Searching among crystals of space group P4mm for a chosen Sommerfeld coefficient

The task is to pick, from 11 crystals of space group P4mm, a crystal with a Sommerfeld coefficient of 2.77 mJ/(K²·mol of atoms) within 0.07 mJ/(K²·mol of atoms). We calculate the Sommerfeld coefficient with PBEsol+DMFT in w2dynamics, one candidate at a time. The geometries used here come from an earlier relaxation with r2SCAN. DMFT describes the paramagnet at 600 K.

Earlier calculations give the quasiparticle mass enhancement for every candidate, as listed in the following table.

```
candidate   mass enhancement
HfTaV2Ge2               1.13
ZrTaNbRu3               1.13
TiTaV2Ge2               1.18
TiAlWMo                 1.11
TaVSi2P2                1.10
TaVSi2AsP               1.09
Nb2CrMoN2               1.15
HfTaNbRu3               1.15
TiTaNbRu3               1.15
Ni2Ir2SiGe              1.17
Ni2Pt2SiGe              1.10
```

Earlier results help here. Among crystals of space group P4mm, those whose quasiparticle mass enhancement is larger mostly have a Sommerfeld coefficient that is larger, and this guides the choice.

Starting with TaVSi2P2, we obtain 0.67 mJ/(K²·mol of atoms). The value lies below the target, so the next candidate should have a larger quasiparticle mass enhancement. We choose Ni2Ir2SiGe (1.17) and obtain 2.79 mJ/(K²·mol of atoms). It matches the target of 2.77 mJ/(K²·mol of atoms), and the search stops with this crystal.